Screening of cadmium vacancies in crystals that contain sulfur for defect formation energy

Which of 10 cadmium vacancies in crystals that contain sulfur has a defect formation energy of 3.50 eV, within 0.05 eV? The defect formation energy is calculated for one candidate at a time with PET-OMat-S in UPET.

Earlier calculations provide the maximum shift of a host atom for every candidate, as shown below.

```
candidate    crystal structure                                                                  defect  max. shift of a host atom (Å)
Cd4Hg2SeS5                P3m1                              Cd vacancy (site 4 of 4), cell of 35 atoms                           0.17
Cd3TeSeS                  Imm2                     Cd vacancy (next to 2 S and 2 Se), cell of 29 atoms                           0.23
CdHgTeS                   P3m1  Cd vacancy, +0.8% biaxial strain in the (0001) plane, cell of 35 atoms                           0.41
CdZnS2                    P3m1                              Cd vacancy (site 3 of 4), cell of 47 atoms                           0.18
Zn2CdS3                   P3m1                                            Cd vacancy, cell of 23 atoms                           0.14
Zn2Cd4Se3S3               P3m1                              Cd vacancy (site 4 of 4), cell of 35 atoms                           0.12
ZnCd5Te5S                 P3m1                              Cd vacancy (site 4 of 5), cell of 35 atoms                           0.32
ZnCd2S3                   Imm2                                            Cd vacancy, cell of 29 atoms                           0.15
ZnCd2Hg2S5                  Cm                              Cd vacancy (site 1 of 2), cell of 49 atoms                           0.26
CdHgSeS                   P3m1                                            Cd vacancy, cell of 35 atoms                           0.25
```

The choice is guided by earlier results for cadmium vacancies in crystals that contain sulfur, in which the defect formation energy is mostly lower where the maximum shift of a host atom is larger.

Starting with the Cd vacancy in CdZnS2, the result is 3.36 eV. To raise the result, the Cd vacancy in Cd4Hg2SeS5, with a smaller maximum shift of a host atom of 0.17 Å, is calculated next: 3.54 eV. This crystal meets the criterion, and the search concludes after two runs.